### Screening crystals of space group P-4m2 that contain arsenic for a target bulk modulus

Aim: find among 8 crystals of space group P-4m2 that contain arsenic one whose bulk modulus is 83.93 GPa, within 1.00 GPa. Candidates are run one by one with r2SCAN in VASP.

Earlier calculations give the following values of mean nearest-neighbour distance for the candidates.

```
candidate    mean nearest-neighbour distance (Å)
B2AsP                                     2.0002
In2SbAs                                   2.7145
In2AsN                                    2.3340
GaBAs2                                    2.2175
GaAlAs2                                   2.4554
Al2SbAs                                   2.5365
Al3CuAs2Te2                               2.5064
AlGaIn2As4                                2.5153
```

Previous results suggest that, for crystals of space group P-4m2 that contain arsenic, the bulk modulus is mostly lower where the mean nearest-neighbour distance is larger. Candidates are picked with this in mind. The first candidate is Al2SbAs, and its bulk modulus comes out as 64.52 GPa. The value falls short, so we pick GaAlAs2, with a smaller mean nearest-neighbour distance of 2.4554 Å. Result: 74.59 GPa. A straight line through the last two results puts the target at a mean nearest-neighbour distance of about 2.3802 Å. Of those left, In2AsN (2.3340 Å) is nearest, and it gives 85.87 GPa. Left the search there after three runs. On present results and the search rule, the wanted mean nearest-neighbour distance lies between 2.3340 Å and 2.4554 Å, but no candidate left untried comes within those bounds. The nearest miss was In2AsN at 85.87 GPa.